Crystals that contain tungsten with a prescribed formation energy

Which of 11 crystals that contain tungsten has a formation energy of -0.5453 eV/atom, within 0.0900 eV/atom? Candidates are calculated one after another with r2SCAN in VASP.

The table lists the candidates with their known mean atomic masses.

\begin{tabular}{lrr}
\hline
candidate & structure & mean atomic mass (u) \\
\hline
AlInAg2W4O16 & P2 & 56 \\
RhIrW2 & Pmma & 166 \\
TiWSiC & R3m & 68 \\
WAs2 & Pa-3 & 111 \\
W2MoSi3Ge3 & I4mm & 85 \\
AlCoCuW & P4mm & 83 \\
Ta4WMoC2N4 & Cm & 90 \\
W7MoN8 & Imm2 & 93 \\
TaPt2W5 & P-4m2 & 186 \\
Hf2WSiO8 & R3m & 58 \\
TaReW2 & F-43m & 184 \\
\hline
\end{tabular}

Among crystals that contain tungsten, a higher mean atomic mass has mostly gone with a higher formation energy in earlier results, and the search uses this to choose.

The first candidate is AlInAg2W4O16, with a formation energy of -2.1133 eV/atom.

With the result too low, WAs2 is chosen for its higher mean atomic mass of 111 u. It returns 0.5685 eV/atom.

Joining the two latest results by a straight line points to a mean atomic mass of roughly 88 u. Ta4WMoC2N4, with 90 u, is nearest among those left and yields -0.7833 eV/atom.

The last two points, taken on a straight line, suggest a mean atomic mass of about 94 u. The best remaining match is W7MoN8, with 93 u, and its result is -0.3029 eV/atom.

Results so far, together with the search rule, put the mean atomic mass of the sought crystal between 90 u and 93 u. Among the untried candidates, none lies in this range, so the search stops here after four runs. The closest value, -0.7833 eV/atom, was that of Ta4WMoC2N4.